Finding the pressure that gives CdTe (wurtzite) the wanted volume per atom

We want to find the pressure at which CdTe (wurtzite) has a volume per atom of 35.25 Å³, give or take 0.07 Å³. To find it, we run PBE in Quantum ESPRESSO 7.5. We can only run the calculation at a fixed set of settings, namely 0, 0.5, 1 and 1.5 GPa.

The first run, at 0.5 GPa, gives 35.72 Å³. The current value is too high. It is known that pressure lowers the volume per atom. Following that, the next setting is 1 GPa, with a result of 35.27 Å³. That meets the target of 35.25 Å³ within the tolerance. The search took two runs in total.